The task is to find an elastic constant C11 of 280 GPa, within 7 GPa, among 10 crystals of space group P4/mmm that contain palladium. Candidates are calculated one at a time using SevenNet-l3i5 in SevenNet.

Earlier calculations already provide the formation energy for every candidate, listed here.

| candidate | formation energy (eV/atom) |
|---|---|
| Fe7Pd6Pt | −0.13 |
| AuPdSn4 | −0.25 |
| Ni5Pd2Pt | 0.00 |
| Cu6PdSn | −0.03 |
| FePd6Pt | −0.01 |
| Ni9PdPt2 | −0.05 |
| Ho2ZnPd | −0.65 |
| Mn2CoPd | −0.16 |
| Fe3Pd2 | −0.11 |
| Co5Pd | −0.01 |

The choice is guided by earlier results for crystals of space group P4/mmm that contain palladium: where the formation energy is higher, the elastic constant C11 is mostly higher as well. We begin with Ho2ZnPd, which gives 111 GPa. The result falls short of the target. We move to a higher formation energy and take Mn2CoPd (−0.16 eV/atom), which yields 230 GPa. This is too low, so the next candidate has a higher formation energy: Cu6PdSn, with −0.03 eV/atom. It gives 179 GPa. Against the rule of thumb, Cu6PdSn took the value further from the target. The formation energy alone does not decide the outcome, and we go on. Since the value is below the target, we turn to Ni5Pd2Pt, with a higher formation energy of 0.00 eV/atom. It returns 284 GPa. The result for Ni5Pd2Pt, 284 GPa, is close enough to 280 GPa. That ends the search after four runs.